## Going through crystals that contain samarium for one with the wanted Fermi velocity

Task: among 15 crystals that contain samarium, find one with a Fermi velocity of 0.81 ×10⁵ m/s to within 0.03 ×10⁵ m/s. Candidates are calculated one after another with PBEsol in VASP 6.6.1.

For guidance, the mean atomic mass of each candidate, already known:

```
candidate  structure  mean atomic mass (u)
LaSm            R-3m                   145
SmO        rock salt                    83
LaSm       CsCl type                   145
SmY           P4/mmm                   120
LaSm          P4/mmm                   145
SmS        rock salt                    91
SmH2        fluorite                    51
RbSmS2          R-3m                    75
SmY        NiAs type                   120
RbSmTe2         R-3m                   123
SmCd       CsCl type                   131
SmBi       rock salt                   180
CeSm          P4/mmm                   145
CaSm          P4/mmm                    95
SmLuTe2         R-3m                   145
```

In earlier results for crystals that contain samarium, those with a higher mean atomic mass mostly showed a higher Fermi velocity. So we lean on the mean atomic mass when choosing. Starting with SmH2: 0.44 ×10⁵ m/s. That falls short. Trying a higher mean atomic mass with SmS (91 u) gives 0.53 ×10⁵ m/s. Too low, so we chose SmCd, with a higher mean atomic mass of 131 u. It gives 0.84 ×10⁵ m/s. This is the crystal we were looking for, found after three runs.